The question for Li2CN2 (I4/mmm) is at which pressure its lattice parameter c reaches 8.733 Å, within 0.002 Å. We answer it with PET-OMat-S calculations in UPET. The choice is restricted to the settings we can actually run, which are 0, 3, 6 and 9 GPa.

The first run, at 9 GPa, gives 8.702 Å. So far the result is too low. We know that pressure usually shortens the lattice parameters, so that points to 3 GPa as the next setting. It gives 8.744 Å. The target lies between the results at 3 GPa and 9 GPa, so the next run is at 6 GPa, in between. It gives 8.732 Å. The search ends here, since this is within the tolerance. Total: three runs. Interpolated between runs, the setting for exactly 8.733 Å comes to about 5.75 GPa.